**The minimum direct gap of crystals that contain lead: a search for a set value**

Here we have 11 crystals that contain lead. We want one whose minimum direct gap is 1.0 eV, give or take 0.1 eV. The runs use PBEsol in GPAW, one candidate at a time.

Below is the mean nearest-neighbour distance of each candidate, as found in earlier calculations.

\begin{tabular}{lrr}
\hline
candidate & structure & mean nearest-neighbour distance (Å) \\
\hline
BaTi2PbO6 & Amm2 & 2.03 \\
TiSnPb2O6 & Pmm2 & 2.05 \\
SrTi2PbO6 & I4mm & 2.04 \\
CdPbS2O6 & Pm & 1.73 \\
MgPbSb4O12 & P-31m & 2.04 \\
TiPb3O5 & I4/mcm & 2.13 \\
ZrSiGePbO8 & P2 & 1.89 \\
CdPbS2 & R-3m & 2.77 \\
Si4PbC5 & I-4 & 1.92 \\
Zn2PbSeS2 & I-4m2 & 2.44 \\
ZnPbSeS & Pmm2 & 2.50 \\
\hline
\end{tabular}

We choose the next candidate with a rule from earlier results. For crystals that contain lead, the minimum direct gap is mostly smaller when the mean nearest-neighbour distance is larger.

We begin with Si4PbC5 and obtain 2.3 eV. This lies above the target. So we move to a larger mean nearest-neighbour distance. Zn2PbSeS2 has 2.44 Å and gives 1.3 eV. The straight line through the last two results reaches the target at a mean nearest-neighbour distance of about 2.60 Å, and ZnPbSeS (2.50 Å) is closest among those left. It gives 1.3 eV. The result is too high. A crystal with a larger mean nearest-neighbour distance should help. We choose CdPbS2, at 2.77 Å, and get 1.0 eV. It is within the tolerance, so the search ends with this crystal.